The change in volume per atom of GeSb2Te2Se2 (R-3m) should come to -5.8 %, give or take 0.2 %. We vary the pressure and compute the change in volume per atom with PBEsol in VASP. We can only run the calculations at 1, 2, 3 and 4 GPa.

A first calculation at 1 GPa returns -1.7 %. The first run used an end setting and gave a value that was too high. Only settings on one side remain. The next is 2 GPa, which gives -3.2 %. From the last two runs, a straight line hits the target at roughly 3.7 GPa. At 4 GPa, the closest setting, the result is -5.9 %. The value is close enough. The search ends after three runs.